Here we search 8 crystals of the Cu3Au type that contain rhodium for an elastic constant C44 of 135.1 GPa. The tolerance is 3.0 GPa. We calculate one candidate after the other with PET-OMAD-S in UPET 0.3.1.

Here is the volume per atom of each candidate, as found in earlier calculations.

```
candidate  volume per atom (Å³)
VRh3                     13.214
Al3Rh                    14.227
ScRh3                    14.475
NbRh3                    14.197
HfRh3                    14.716
TiRh3                    13.685
TaRh3                    14.193
ZrRh3                    14.838
```

Earlier results for crystals of the Cu3Au type that contain rhodium show that those with a larger volume per atom mostly have a lower elastic constant C44. We use this to guide the choice.

1. The first candidate is VRh3. Its elastic constant C44 comes out as 201.3 GPa.
2. The result is too high. We move to a larger volume per atom and take TaRh3 (14.193 Å³). It gives 185.8 GPa.
3. Too high. The next candidate should have a larger volume per atom. We choose HfRh3, whose volume per atom is 14.716 Å³, and get 145.8 GPa.
4. This is too high, so we go to a crystal with a larger volume per atom. That is ZrRh3, with 14.838 Å³. Its result is 135.2 GPa.

The search is over after four runs: this crystal is the one we were looking for.